### Screening films that contain silicon for a set work function

Among 13 films that contain silicon, we search for one with a work function of 4.4 eV, within 0.1 eV, calculating each candidate in turn with LDA in Quantum ESPRESSO. The table below shows the mean nearest-neighbour distance of every candidate, taken from earlier calculations.

| candidate | crystal structure | film | mean nearest-neighbour distance (Å) |
|---|---|---|---|
| Ta2Si(101) | I4/mcm | 3.9 Å | 2.5562 |
| MnFe2Si(110) | Heusler | 7.7 Å | 2.3162 |
| TiSi2(001) | Fddd | 4.2 Å | 2.4553 |
| MnCo2Si(110) | Heusler | 3.9 Å | 2.3209 |
| Ti4CuSi3(001) | – | 10 Å, Cu at the surface | 2.4193 |
| TiVCo2Si2(010) | P2_1/m | 7.2 Å | 2.2735 |
| VSi2(001) | Fddd | 6.2 Å | 2.4524 |
| WMoSi4(100) | C2/m | 3.9 Å | 2.4748 |
| LaSi(001) | Pnma | 11.9 Å | 2.7372 |
| CoNiSi4(11-20) | R-3m | 3.7 Å | 2.2571 |
| Ba3La2Si10(11-20) | – | 10 Å, La at the surface | 2.6835 |
| Ba3Sc2Si10(11-20) | – | 10 Å, Sc at the surface | 2.6582 |
| MnCoSi(010) | Pnma | 7.1 Å | 2.2760 |

Among films that contain silicon, a larger mean nearest-neighbour distance mostly goes with a smaller work function, according to earlier results. The search uses this to pick its next candidate.

MnFe2Si(110) goes first, with a work function of 5.1 eV. That is too high, so we pick a crystal with a larger mean nearest-neighbour distance: Ta2Si(101), with 2.5562 Å. It gives 4.4 eV. The result meets the target of 4.4 eV, so this crystal is the answer.